### A survey of films that contain selenium in search of a wanted ionisation energy

Which of 10 films that contain selenium has an ionisation energy of 3.07 eV, within 0.06 eV? We answer this by calculating candidates one by one with PBEsol in VASP.

The following table gives the mean nearest-neighbour distance of the candidates, as found in earlier calculations.

```
candidate          crystal structure    film  mean nearest-neighbour distance (Å)
MgZnSe2(11-20)                  P3m1   6.1 Å                                2.432
GeSn2Te2Se(11-20)               P3m1   6.4 Å                                2.715
HfSiSe(100)                   P4/nmm   7.2 Å                                2.595
Rb2Se(111)              antifluorite  13.8 Å                                3.439
Zn5TeSe2S2(11-20)                R3m   7.9 Å                                2.352
NaSbTeSe(11-20)                  R3m   8.4 Å                                2.734
LiInSe2(110)                   I-42d   8.4 Å                                2.507
Hg2SeS(010)                       Cm   4.3 Å                                2.478
InCuSe2(110)                   I-42d   6.1 Å                                2.402
Pb3Te2Se(10-10)                P-3m1  15.5 Å                                3.016
```

Since earlier results for films that contain selenium show that a larger mean nearest-neighbour distance mostly goes with a lower ionisation energy, this trend serves as a guide in the search. A first calculation for GeSn2Te2Se(11-20) yields an ionisation energy of 4.53 eV. The value lies above the target, so the next candidate should have a larger mean nearest-neighbour distance. We choose Pb3Te2Se(10-10) (3.016 Å) and obtain 4.56 eV. Here the rule of thumb fails: Pb3Te2Se(10-10) lies further from the target, which shows that the mean nearest-neighbour distance is not the only factor. Since the result is too high, we move to Rb2Se(111), whose mean nearest-neighbour distance of 3.439 Å is larger. Its result is 3.09 eV. With 3.09 eV, Rb2Se(111) reaches the target of 3.07 eV, and we stop after three runs.